### Which of the crystals with the wurtzite structure meets a target mean nearest-neighbour distance

Here we search 12 crystals with the wurtzite structure for a mean nearest-neighbour distance of 2.6747 Å, to within 0.0300 Å. Each candidate is calculated in turn with SevenNet-0+D3(BJ), using SevenNet. Here is the mean atomic mass of every candidate, which is known beforehand.

\begin{tabular}{lr}
\hline
candidate & mean atomic mass (u) \\
\hline
ZnS & 49 \\
HgSe & 140 \\
GaP & 50 \\
AlN & 20 \\
CdSe & 96 \\
SiC & 20 \\
MgO & 20 \\
BN & 12 \\
GaAs & 72 \\
GaN & 42 \\
LiBr & 43 \\
InP & 73 \\
\hline
\end{tabular}

Previous results for crystals with the wurtzite structure point to a simple pattern. Where the mean atomic mass is higher, the mean nearest-neighbour distance is mostly larger as well, and the search follows that.

First up is GaN, which gives 1.9527 Å. Below target. Next is CdSe, chosen for its higher mean atomic mass (96 u), and it gives 2.6536 Å. This crystal fits the target, and the search ends here.